To find a crystal among 12 crystals of space group I4/mcm with a maximum zone-centre phonon frequency without LO shift of 468.2 cm⁻¹, within 30.0 cm⁻¹, the candidates were calculated one by one with PBEsol, using VASP.

For each candidate, the volume per atom from earlier calculations is collected in the table below.

| candidate | volume per atom (Å³) |
|---|---|
| InTe | 30.617 |
| SrS2 | 23.109 |
| In2Ag | 21.773 |
| Al5Ru | 16.399 |
| BaTe2 | 37.221 |
| Al5Pd | 16.718 |
| Zr2Fe | 17.960 |
| InAu2 | 20.355 |
| SrZrO3 | 13.745 |
| Ta2Be | 14.466 |
| BaBe2N2 | 13.157 |
| Ta2Rh | 16.712 |

For crystals of space group I4/mcm, a larger volume per atom had mostly coincided with a lower maximum zone-centre phonon frequency without LO shift in earlier results, so candidates were selected with this in mind. First, Al5Pd was calculated, with a result of 423.7 cm⁻¹. The value fell short of the target, and Al5Ru, whose volume per atom of 16.399 Å³ was smaller, was calculated next. It gave 450.2 cm⁻¹. The search therefore ended with this crystal, which came within the tolerance of the target.